**Dependence of the static permittivity of GeO2 (rutile) on pressure**

This search addresses the pressure at which GeO2 (rutile) attains a static permittivity of 13.6 (tolerance 0.1), using Quantum ESPRESSO at the PBEsol level. The accessible settings were limited to 0, 2.5, 5, 7.5 and 10 GPa, and no intermediate values were considered.

A value of 13.3 results from the initial calculation at 7.5 GPa. Being too low, this value is followed by a second run at 5 GPa, which is needed to determine the direction of change and gives 13.6. The tolerance is therefore satisfied, and the search was completed after two runs.